Among 12 crystals of space group P2/m, we look for one with a mean nearest-neighbour distance of 3.0469 Å, within 0.0400 Å, calculating the mean nearest-neighbour distance with MACE-MPA-0 in MACE 0.3.16 for one candidate at a time. For guidance we list the known mean atomic mass of each candidate:

\begin{tabular}{lr}
\hline
candidate & mean atomic mass (u) \\
\hline
CaBrCl & 51.8 \\
TiPtP2Cl2 & 62.6 \\
RhIr3O8 & 67.3 \\
VZn4AlO8 & 33.4 \\
BaSrSb4O12 & 50.2 \\
Ni3Cu2Ag3Sn4 & 91.8 \\
Al4InPb & 71.7 \\
Al2GaTl & 82.0 \\
Sc2AlInN4 & 36.0 \\
Pb4TeSeS2 & 137.4 \\
ZrTi2VC2N2 & 36.2 \\
YScAlN3 & 33.8 \\
\hline
\end{tabular}

Earlier work on crystals of space group P2/m shows that their mean atomic mass and mean nearest-neighbour distance mostly rise together: a higher mean atomic mass tends to mean a larger mean nearest-neighbour distance. This informs our choice.

Calculating CaBrCl first, we find a mean nearest-neighbour distance of 2.8143 Å.

This is too low, so we turn to a crystal with a higher mean atomic mass: Al4InPb, whose mean atomic mass is 71.7 u. It gives 2.8594 Å.

Since the value is too low, the next candidate should have a higher mean atomic mass. We chose Al2GaTl, with 82.0 u, and found 3.0745 Å.

This is within the tolerance of the target value, so this crystal is the one we were looking for, found after three runs.